The question is at which pressure the minimum direct gap of LiSb3O8 (P2_1/c) reaches 1.18 eV. A tolerance of 0.02 eV is allowed. Calculations with PBEsol in Quantum ESPRESSO 7.5 answer it. The search is limited to the settings 0, 3, 6 and 9 GPa.

At 3 GPa, the first run yields 1.30 eV. Too high. A single run cannot show the direction. The next run is at 9 GPa. It yields 1.55 eV.

The linear estimate from the last two runs is about 0.1 GPa. We run the nearest setting, 0 GPa. The result is 1.17 eV. That lies within the tolerance. The search took three runs.